At which strain along [1-100] under uniaxial stress does the volume per atom of LiBr (wurtzite) reach 24.81 Å³, within 0.02 Å³? Calculations with PET-MAD-S 1.6 in UPET answer this. The accessible settings are limited to -4.5, -3, -1.5 and 0 %.

A first run at 0 % yields 24.94 Å³. The value so far is too high. Since stretching a crystal usually gives it more volume, the next setting is -1.5 %, which gives 24.82 Å³. This meets the target within the tolerance, and no further runs are needed.